Here is our question. Which of 9 crystals of two elements has a density of 9.495 g/cm³, within 0.300 g/cm³? We calculate the density for one candidate at a time, using PBE+D3(BJ) in VASP 6.6.1.

Here are the candidates with their mean atomic mass. These values are known in advance.

| candidate | structure | mean atomic mass (u) |
|---|---|---|
| SiC7 | P-6m2 | 14 |
| LuTe | WC type | 151 |
| GeS2 | Fdd2 | 46 |
| InN | rock salt | 64 |
| AuPb2 | I4/mcm | 204 |
| GaTe | P-6m2 | 99 |
| TaS2 | R-3m | 82 |
| AuSn3 | Fm-3m | 138 |
| Ta2Se5 | Pmmn | 108 |

We can use earlier results for crystals of two elements. In these, a higher mean atomic mass usually comes with a higher density. So the mean atomic mass helps us choose.

1. The search starts at GeS2. There the density is 3.018 g/cm³.
2. This result is too low. So we pick a crystal with a higher mean atomic mass. We choose LuTe, whose mean atomic mass is 151 u. It gives 9.388 g/cm³.

This crystal fits. The search is over.